### Screening crystals that contain iron by longitudinal speed of sound

The target is a longitudinal speed of sound of 5.77 km/s, with a tolerance of 0.09 km/s, among 10 crystals that contain iron. Each candidate is calculated separately with MACE-MPA-0 in MACE 0.3.16. The volume per atom of each candidate is already known from earlier calculations:

\begin{tabular}{lr}
\hline
candidate & volume per atom (Å³) \\
\hline
FePd3Pt4 (P-4m2) & 15.1 \\
Fe2NiCuPt4 (P4/mmm) & 13.9 \\
Mg2Fe3Co3C2 (P-4m2) & 11.0 \\
Mg2FeB6 (C2/m) & 8.8 \\
CrFeCo2N4 (Cm) & 9.5 \\
Fe3Pt2 (Immm) & 13.7 \\
Fe2Ni9Pt (P4/mmm) & 11.5 \\
FeNiSb (P-62m) & 15.2 \\
FeCo3Ni3Pd (P4mm) & 11.7 \\
Fe4PdRu (Cmmm) & 13.2 \\
\hline
\end{tabular}

Earlier results for crystals that contain iron show that those with a larger volume per atom mostly have a lower longitudinal speed of sound. That guides the choice of the next candidate.

I started with FePd3Pt4 and got a longitudinal speed of sound of 4.47 km/s.

That is too low, so the next pick has a smaller volume per atom: Fe4PdRu, with 13.2 Å³. It gives 5.27 km/s.

Linearly, the last two results point to a volume per atom near 12.0 Å³. The next candidate is FeCo3Ni3Pd, whose volume per atom of 11.7 Å³ is nearest, and it gives 5.83 km/s.

That result is within the tolerance of the target, so this is the crystal the search was after.